# Selecting a candidate by density from crystals of space group P2 that contain oxygen

This memo reports a search among 9 crystals of space group P2 that contain oxygen for one with a density of 7.103 g/cm³, to within 0.070 g/cm³. Candidates are calculated one after another with PBE using SIESTA 5.4.2. Known values of mean atomic mass for all candidates are given in the following table.

```
candidate   mean atomic mass (u)
AlAuMo2O8                     45
ZnCdW2O8                      56
ZrSiGeO6                      32
GeSn3O8                       46
SiGeSnPbO8                    46
LaLuTa2O8                     67
ZnCuW2O8                      52
LaScTa2O8                     56
HfSi2SnO8                     40
```

As earlier results for crystals of space group P2 that contain oxygen show, a higher mean atomic mass usually means a higher density. Candidates are chosen with this in mind.

1. The first candidate is LaLuTa2O8, and its density comes out as 8.403 g/cm³.
2. Next, LaScTa2O8, picked for its lower mean atomic mass of 56 u because the last value was too high. It returns 7.121 g/cm³.

Since this crystal fits, the search stops after two runs.